Calculations at the PBE+D3 level in GPAW with local orbitals were used to locate the thickness of a film with (110) faces at which CdO (zinc blende) attains a minimum direct gap of 0.497 eV, to within 0.020 eV. All calculations were carried out on structures that had been relaxed beforehand using PBEsol. Runs can be carried out only at 5.4, 7.2, 9 and 10.8 Å, with no intermediate settings.

Starting at 9 Å, we obtain 0.571 eV. The result lies above the target. Because the direction of change is not yet known, a second run at 5.4 Å was performed, which gives 0.823 eV. The last step went in the wrong direction, so the next run was made on the other side, at 10.8 Å, giving 0.496 eV. The value is within the tolerance, which ends the search.